Using VASP with r2SCAN+rVV10, we calculate the minimum direct gap of 15 crystals of space group Cm, one at a time, until one reaches 1.42 eV within 0.09 eV.

We start from the volume per atom of the candidates, as found in earlier calculations.

```
candidate     volume per atom (Å³)
Al3B4N7                     10.687
SiGe                        21.299
AgCNO                       13.616
Y2AlBN4                     13.078
As4Te3S3                    25.330
Ge3Sn5O8                    16.392
Mo4Se7S                     20.394
HfTiSe2S2                   22.314
Sb4Te3S3                    28.980
ZrSn2Se3S3                  24.867
SiGe7                       22.346
YSc4GaN6                    11.723
CdSn5O6                     16.873
Sc6Sn3Te11Se                30.508
Y2InBN4                     17.449
```

For crystals of space group Cm, earlier results suggest that the minimum direct gap is mostly smaller where the volume per atom is larger, and the search follows this trend.

1. The first result, for HfTiSe2S2, is 0.37 eV.
2. The result is below the target. Next is Ge3Sn5O8, with a smaller volume per atom of 16.392 Å³, giving 1.99 eV.
3. A linear estimate from the last two points suggests a volume per atom near 18.476 Å³. Of those left, Y2InBN4, at 17.449 Å³, comes closest and yields 0.49 eV.
4. Since the value falls short, we try CdSn5O6, whose volume per atom is smaller at 16.873 Å³. It gives 1.47 eV.

The search ends here, since this crystal is the one that matches 1.42 eV.